### Which of the crystals of space group R3 has the wanted formation energy

PBEsol calculations in CP2K are used to find, among 12 crystals of space group R3, one with a formation energy of -0.761 eV/atom. A result within 0.100 eV/atom counts as a match. Candidates are calculated one by one. For all candidates, the mean atomic mass is known in advance. It is listed here.

```
candidate	mean atomic mass (u)
ZnCdSi2Se6	71
ScTi2BiO6	45
Si3Ge3N8	30
Li2TaNbO6	38
ScCr2CuSe6	69
KLiNb2O6	33
Li2TaNbSe6	76
KLiTaNbO6	42
Cr2InCuSe6	76
Zr3GaMo3Sn	94
Ga7Sb3AsP3	73
Li2TaNbS6	48
```

For crystals of space group R3, the mean atomic mass and the formation energy mostly rise together. Earlier results show this. The choice of the next candidate follows it. Starting with Ga7Sb3AsP3 gives -0.229 eV/atom. This is too high. A crystal with a lower mean atomic mass is next: ZnCdSi2Se6, with 71 u. It gives -0.347 eV/atom. The result is above the target. The next candidate should have a lower mean atomic mass. ScCr2CuSe6, at 69 u, gives -0.693 eV/atom. This crystal is the match. The search took three runs.